Using PET-OMat-S in UPET 0.3.1, I search for the biaxial strain in the (110) plane at which the density of HgTe (zinc blende) equals 7.210 g/cm³, within 0.007 g/cm³. For this question, I am limited to 0, +0.5, +1 and +1.5 %.

The first run, at 0 %, gives 7.350 g/cm³. My result is too high at this point. Since stretching a crystal usually lowers its density, the next setting should be +0.5 %. It gives 7.300 g/cm³.

The linear estimate from the last two runs puts the target at about +1.40 %. The nearest setting I can use is +1.5 %, and there I get 7.207 g/cm³. The result is close enough to the target, so I end the search after three runs.